Which of 9 crystals of space group P321 that contain fluorine has a formation energy of -2.7526 eV/atom, within 0.0500 eV/atom? The formation energy is calculated for one candidate at a time with PBEsol in VASP. The mean atomic mass of each candidate is already known and listed below.

\begin{tabular}{lr}
\hline
candidate & mean atomic mass (u) \\
\hline
LiIn2F6 & 38.95 \\
Li2PbF6 & 37.23 \\
Li2GeF6 & 22.28 \\
LiAg2F6 & 37.41 \\
Na2LiF6 & 18.55 \\
Li2SiF6 & 17.33 \\
InF3 & 42.95 \\
Li2SnF6 & 27.40 \\
LiAu2F6 & 57.21 \\
\hline
\end{tabular}

Among crystals of space group P321 that contain fluorine, those with a higher mean atomic mass mostly have a higher formation energy. The search uses this as a guide.

Starting with LiAu2F6 gives -1.2784 eV/atom.

Above the target. The search turns to Li2SnF6, whose mean atomic mass is 27.40 u, a lower value. Its result is -2.7430 eV/atom.

The crystal meets the target. No further candidates are needed.